Candidates: 14 crystals of space group I4_1/amd. Target band gap 3.25 eV ± 0.20 eV. One calculation per candidate, r2SCAN, the unnamed code. Mean nearest-neighbour distance for each candidate, from earlier calculations:

```
candidate,mean nearest-neighbour distance (Å)
LaAgO2,2.42
ThGa2,2.70
Ti2N,2.05
CaWO4,1.87
LuAsO4,1.78
Mn3O4,1.95
LiTiO2,2.02
AlAg,2.83
ScVO4,1.77
CaCrO4,1.76
CaO2,2.03
CuPt,2.67
ScAsO4,1.76
LaMg2,3.29
```

Previous results for crystals of space group I4_1/amd: larger mean nearest-neighbour distance, mostly smaller band gap. Used to order the candidates. Run 1, CuPt: band gap 0.00 eV. To bring the result up, CaWO4 is calculated next, with a smaller mean nearest-neighbour distance of 1.87 Å. It gives 4.92 eV. A line through the last two points gives mean nearest-neighbour distance near 2.14 Å. Ti2N, at 2.05 Å, is nearest. Result 0.00 eV. Linear estimate: mean nearest-neighbour distance about 1.93 Å. Closest remaining candidate Mn3O4 (1.95 Å): 0.70 eV. End of search, no crystal found. Bounds on mean nearest-neighbour distance implied by the results and the guiding rule: 1.87 Å to 1.95 Å. No untried candidate lies inside these bounds. Closest: CaWO4 (4.92 eV).